Calculations with HSE06@PBE in GPAW 26.7.0 are used to locate the biaxial strain in the (111) plane at which MgSe (rock salt) has a minimum direct gap of 3.67 eV, within 0.02 eV. The structures were taken from an earlier relaxation with PBEsol. Calculations are available only at -1.2, 0, +1.2 and +2.4 %.

The first run, at 0 %, gives 3.61 eV.

The result lies below the target. To find out which way to move, a second run is made at +1.2 %, giving 3.35 eV.

Since the step took the result further from the target, the next run goes the opposite way, to −1.2 %. The result is 3.66 eV.

This lies within the tolerance, and the search ends after three runs.